### A search among crystals that contain hafnium for a given band gap

Target: a band gap of 2.38 eV, within 0.20 eV. Candidates: 13 crystals that contain hafnium. Method: r2SCAN in the unnamed code, one candidate per run.

Below, each candidate appears with its known mean atomic mass.

| candidate | mean atomic mass (u) |
|---|---|
| HfSi (Pnma) | 103.29 |
| HfSi (zinc blende) | 103.29 |
| HfO2 (Pnma) | 70.16 |
| HfB (zinc blende) | 94.65 |
| HfO2 (Pa-3) | 70.16 |
| HfCdO3 (cubic perovskite) | 67.78 |
| Hf6Al2O15 (P2) | 59.34 |
| HfI4 (C2/c) | 137.22 |
| Hf2N2O (C2/m) | 80.20 |
| HfN (rock salt) | 96.25 |
| HfO2 (P4_2/mnm) | 70.16 |
| HfO2 (Pca2_1) | 70.16 |
| Hf2S (P6_3/mmc) | 129.68 |

This trend holds for crystals that contain hafnium in earlier results: a higher mean atomic mass mostly means a smaller band gap. It guides the next choice.

For HfSi (zinc blende), the first candidate, the band gap is 0.31 eV.

Since this is too low, a crystal with a lower mean atomic mass is taken next: Hf2N2O, with a mean atomic mass of 80.20 u, which gives 2.40 eV.

This crystal is the one sought, and the search stops.